Matching a target maximum zone-centre phonon frequency without LO shift within crystals that contain tungsten

This brief looks among 12 crystals that contain tungsten for one with a maximum zone-centre phonon frequency without LO shift of 700.70 cm⁻¹, with a tolerance of 20.00 cm⁻¹. Runs use PET-OMat-S in UPET, one candidate at a time.

Known mean nearest-neighbour distances from earlier calculations, one per candidate:

\begin{tabular}{lr}
\hline
candidate & mean nearest-neighbour distance (Å) \\
\hline
ZrRuWN3 (P-6) & 2.115 \\
HfW5N6 (C2/m) & 2.092 \\
HfRuWN3 (I4mm) & 2.068 \\
W2Mo (P-3m1) & 2.749 \\
NbCrW2N4 (P3m1) & 2.149 \\
WMoSiC (Pmm2) & 2.293 \\
Zr2WSi2 (P4/mbm) & 2.570 \\
Ta2W3 (C2/m) & 2.776 \\
HfWMoC2 (R3m) & 2.162 \\
TiWO5 (Pmm2) & 1.864 \\
Ta2Nb2WGe5 (R-3m) & 2.615 \\
NbCo6W (P4/mmm) & 2.532 \\
\hline
\end{tabular}

I rely on a trend from earlier results for crystals that contain tungsten: those whose mean nearest-neighbour distance is larger mostly have a maximum zone-centre phonon frequency without LO shift that is lower. Starting with W2Mo, I obtain 224.70 cm⁻¹. The result is below the target. Next is ZrRuWN3, whose mean nearest-neighbour distance is smaller at 2.115 Å. It gives 653.91 cm⁻¹. Drawing a straight line through the last two points, I expect the target at a mean nearest-neighbour distance of roughly 2.046 Å. I pick HfRuWN3 (2.068 Å) and get 746.79 cm⁻¹. Above the target, so the next candidate should have a larger mean nearest-neighbour distance. HfW5N6, at 2.092 Å, gives 658.77 cm⁻¹. Outcome: no match. By my results and the rule guiding the search, the wanted mean nearest-neighbour distance lies between 2.068 Å and 2.092 Å. None of the candidates I have not yet tried falls inside those bounds. The closest was HfW5N6, at 658.77 cm⁻¹.